The question here is at which pressure the volume per atom of HgCdTe2 (P3m1) reaches 31.75 Å³, within 0.10 Å³, and we answer it with PBEsol calculations in VASP. Runs are only possible at the following settings: 0, 1, 2 and 4 GPa.

The first run, at 0 GPa, gives 34.45 Å³. Our current value is too high. Physics points the way here: pressure lowers the volume per atom. Following that, we moved to 2 GPa and obtained 32.99 Å³. A straight line through the last two runs reaches the target at about 3.7 GPa. The nearest available setting is 4 GPa, and it gives 31.81 Å³. With that, the result sits within the tolerance of the target, and the search closes after three runs.